This memo tracks a search on Rb3KNi2O4 (Amm2). The biaxial strain in the (001) plane is varied until the mean nearest-neighbour distance is 2.1873 Å within 0.0020 Å. All runs use SevenNet-l3i5 in SevenNet 0.13.0. The calculations cover -2.4, -1.2, 0, +1.2 and +2.4 %. No other settings are available.

First run, at 0 %: 2.1698 Å. That is too low. One run does not show which way to go, so a second run is made at -2.4 %. It gives 2.1879 Å. This is within the tolerance. The search ends after two runs. Between the runs, the interpolated setting for 2.1873 Å is about -2.32 %.